# Search over share of N replaced by As for a chosen lattice parameter a of BN (zinc blende)

Goal: find the share of N replaced by As that brings the lattice parameter a of BN (zinc blende) to 4.51 Å, give or take 0.06 Å. Method: r2SCAN, code: GPAW 26.7.0. Only 0, 25, 50, 75 and 100 % are available as settings for a run.

At 50 % the result is 4.25 Å. Below target. To learn which way the value moves, we run at 100 % as well and obtain 4.79 Å. Drawing a straight line through the last two points puts the target near 74 %. So we go to 75 %, which gives 4.52 Å. This is within the tolerance, and the search is complete after three runs.